Goal: a minimum direct gap of 4.1 eV (tolerance 0.1 eV) among 8 crystals of space group I4/mcm. Method: LDA in SIESTA, one candidate per run. For each candidate, the formation energy from earlier calculations is as follows.

| candidate | formation energy (eV/atom) |
|---|---|
| ScAlO3 | −3.7085 |
| MgSnO3 | −2.1441 |
| ScInO3 | −2.4153 |
| MgZrO3 | −3.2838 |
| MgHfO3 | −3.3856 |
| SrHfO3 | −3.9705 |
| MgTiO3 | −3.2948 |
| ScGaO3 | −2.8985 |

I guide the choice by a trend seen in earlier results for crystals of space group I4/mcm: those with a higher formation energy mostly have a smaller minimum direct gap.

Starting candidate: MgZrO3, result 2.0 eV.

Since the value falls short of the target, I took SrHfO3, whose formation energy is lower at −3.9705 eV/atom. The result was 4.1 eV.

This crystal is the one I was looking for.